**The density of ZrHf2WC4 (C2/m) as a function of biaxial strain in the (100) plane: locating the target**

The question for ZrHf2WC4 (C2/m) is at which biaxial strain in the (100) plane its density reaches 12.049 g/cm³, within 0.010 g/cm³. We are answering it with PBE calculations in CP2K 2026.2. Only -1.5, -1, -0.5 and 0 % are open to us as settings for the runs.

Starting from 0 %, we get 11.800 g/cm³. Our current value is too low, and stretching a crystal usually lowers its density. That tells us which side to search, so the next setting was -0.5 %, giving 11.882 g/cm³. The linear estimate from the two most recent runs is about -1.52 %, so we went to the nearest available setting, -1.5 %. That gives 12.051 g/cm³. With that inside the tolerance, we can stop. The search used three runs altogether.